**Sr2ScRuO6 (R-3) and share of Sr replaced by Ca: a step-by-step search for a wanted volume per atom**

Suppose we want the volume per atom of Sr2ScRuO6 (R-3) to be 12.85 Å³, within 0.04 Å³. At which share of Sr replaced by Ca does this happen? We find out through calculations with PBE, run in VASP 6.6.1. Only 0, 25, 50, 75 and 100 % are available as settings for the runs, and any answer must be chosen from among them.

To get started, we calculate at 0 % and obtain 13.01 Å³. Since the first run sat at the edge of the available settings and its value was too high, all remaining candidates lie on one side. Of these, 50 % comes next, and it gives 12.67 Å³. Using a straight line through the last two points, we estimate that the target lies at about 24 %. The run at 25 %, the nearest available setting, yields 12.83 Å³. This is close enough to 12.85 Å³ to count as a match, so no further runs are needed. In total we made three runs.